## How the strain along [001] under uniaxial stress can be chosen to give BAs (zinc blende) a set mean nearest-neighbour distance

For BAs (zinc blende), we look for the strain along [001] under uniaxial stress that brings the mean nearest-neighbour distance to 2.0608 Å, allowing a deviation of 0.0007 Å, and we do so by running LDA calculations in VASP 6.6.1. In answering this, we are restricted to the settings at which a run can be made, namely 0, +0.8, +1.6 and +2.4 %.

We begin at 0 %, where the calculation yields 2.0562 Å. To correct a value that is too low, we use the fact that stretching a crystal usually moves its atoms apart. It points to +1.6 % as the next setting, for which we find 2.0628 Å. A linear estimate from the last two runs places the target near +1.12 %. The nearest setting we can use is +0.8 %, and there the calculation gives 2.0594 Å. The target of 2.0608 Å falls between the results for +0.8 % and +1.6 %, two adjacent settings, and neither is close enough to count. We therefore report the closer one, +0.8 %, with 2.0594 Å, and note that a linear estimate puts the target at about +1.13 %.